Calculations with CHGNet 0.3.0+D3(BJ) in the chgnet package are used, one candidate at a time, to find which of 15 crystals of two elements has a density of 6.551 g/cm³ to within 0.100 g/cm³.

The mean atomic mass is already known for every candidate and is listed below.

| candidate | structure | mean atomic mass (u) |
|---|---|---|
| AsI3 | R-3 | 113.91 |
| SnO2 | I4_1/amd | 50.24 |
| ZrSe2 | CdI2 type | 83.06 |
| CdI2 | P3m1 | 122.07 |
| MoSe2 | R3m | 84.63 |
| BN | wurtzite | 12.41 |
| HfS3 | P2_1/m | 68.67 |
| H2O | I4_1/amd | 6.00 |
| GaS | P-6m2 | 50.89 |
| SnS2 | CdI2 type | 60.94 |
| GeO2 | C2/c | 34.88 |
| CdS2 | Pa-3 | 58.84 |
| Sb2Te3 | R-3m | 125.26 |
| NbN | I4_1md | 53.46 |
| SnSe2 | P6_3mc | 92.22 |

Within crystals of two elements, earlier results show that the density is mostly higher where the mean atomic mass is higher. This tendency guides the selection. For CdS2, the first candidate, the density comes out as 4.747 g/cm³. With the value too low, SnSe2 follows, having a higher mean atomic mass of 92.22 u. It gives 6.224 g/cm³. The last two results, joined by a straight line, point to a mean atomic mass of about 99.61 u. With 113.91 u, AsI3 comes closest of the remaining candidates. Its result is 5.131 g/cm³. With AsI3, the result departs from the target rather than approaching it, so mean atomic mass does not account for everything. The search proceeds. Next comes Sb2Te3, chosen for its higher mean atomic mass of 125.26 u because the last result was too low, and it yields 6.579 g/cm³. Here the tolerance is met, and this crystal is the one that was looked for.